# Share of Li replaced by Na required for a target lattice parameter a in LiLuRhSb (F-43m)

Sought: the share of Li replaced by Na that gives LiLuRhSb (F-43m) a lattice parameter a of 4.614 Å ± 0.006 Å. Method: r2SCAN. Program: the unnamed code. Calculations are available only at 0, 33.3, 66.7 and 100 %.

Starting at 100 %, the value obtained is 4.747 Å. The value from the first run, taken at the outermost setting, was too high. This left one side of the range open, and 33.3 % was tried next, with the result 4.658 Å. The straight line through the previous two results meets the target at roughly 0 %, so the next run is at 0 %, the closest setting available. It gives 4.618 Å. This satisfies the tolerance for the target value 4.614 Å, and the search ends after three runs.

Complete list of runs, in order of execution:

| share replaced (%) | a (Å) |
|---|---|
| 100 | 4.747 |
| 33.3 | 4.658 |
| 0 | 4.618 |